## Finding a target degree of spin polarisation near the Fermi level among crystals that contain calcium

Goal: among 9 crystals that contain calcium, one with a degree of spin polarisation near the Fermi level of 69 %, within 2 %. I run r2SCAN+rVV10 in VASP on the candidates one after the other. Before these runs, the structures were relaxed with PBEsol. The mean atomic mass is already known for every candidate and is listed below.

| candidate | structure | mean atomic mass (u) |
|---|---|---|
| SrCaMn2O5 | Pmmm | 35.3 |
| CaNdV2O5 | P4/mmm | 40.7 |
| CaNi5 | P6/mmm | 55.6 |
| CaMnSi | P4/nmm | 41.0 |
| Ca2TiFeO6 | P4/mmm | 28.0 |
| SrCaCo2O5 | Pmmm | 36.2 |
| Ca2TiRuO6 | P4/mmm | 32.5 |
| Ca2FeMoSi2 | P-4m2 | 48.0 |
| SrCaCr2O5 | Pmmm | 34.6 |

For crystals that contain calcium, earlier results suggest that when the mean atomic mass is higher, the degree of spin polarisation near the Fermi level is mostly lower. That guides my next pick. For SrCaMn2O5, the first candidate, the result is 46 %. The result is below the target, so I picked Ca2TiFeO6, with a lower mean atomic mass of 28.0 u. Result: 70 %. Good enough: this crystal meets the target, and it took two runs.